Which biaxial strain in the (001) plane brings the volume per atom of LaP (rock salt) to 26.60 Å³, give or take 0.10 Å³? The answer comes from PET-OMat-S calculations in UPET 0.3.1. The data set covers -2.4, -1.2, 0, +1.2 and +2.4 % and no intermediate settings.

The first run, at 0 %, gives 27.71 Å³. So far the result is too high, and stretching a crystal usually gives it more volume. This points to -2.4 % as the next setting. It gives 26.59 Å³. This is within the tolerance, so the search ends here. By interpolation, the setting for exactly 26.60 Å³ is about -2.38 %.